**Adjusting the biaxial strain in the (0001) plane until CaAlSi (P-6m2) has the required volume per atom**

Which biaxial strain in the (0001) plane puts the volume per atom of CaAlSi (P-6m2) at 22.558 Å³, within 0.030 Å³? Calculations with PBE in VASP settle it. Runs are only available at 0, +0.5, +1 and +1.5 %.

A first run at +1.5 % gives 22.908 Å³. So far the result is too high. Because stretching a crystal usually gives it more volume, the setting moves to +1 %, which gives 22.733 Å³. The last two runs, joined by a straight line, put the target near +0.50 %. The closest available, +0.5 %, gives 22.561 Å³. That is close enough, so the search stops after three runs.